**How the volume per atom of CuBSe2 (I-42d) depends on biaxial strain in the (001) plane**

For CuBSe2 (I-42d), I searched for the biaxial strain in the (001) plane that gives a volume per atom of 16.38 Å³, within 0.03 Å³. The runs used SOGGA11 in VASP. The runs are limited to -4.5, -3, -1.5 and 0 %.

The first run, at 0 %, gives 16.78 Å³.

The current value is too high. The relevant fact here is that stretching a crystal usually gives it more volume. Following it, the next setting is -3 %. That run gives 16.39 Å³. That result meets the target within the tolerance. No further runs are needed.